### Tuning the lattice parameter b of H2C9S2N2Cl2 (P-1) by pressure

The question here is the pressure at which the lattice parameter b of H2C9S2N2Cl2 (P-1) comes to 7.64 Å, within 0.03 Å. It is answered by calculations with HSE06+D3 in VASP. Calculations can be done at 0, 0.5, 1, 1.5 and 2 GPa and at no other setting.

At 1.5 GPa, the first run gives 7.52 Å. It is known that pressure usually shortens the lattice parameters. With the current value too low, the search continues at 0.5 GPa, which yields 7.80 Å.

By a linear estimate from the last two runs, the target lies at about 1.07 GPa. The next run is at 1 GPa, the nearest available setting, and gives 7.65 Å. This agrees with 7.64 Å to within the tolerance, and the search is complete.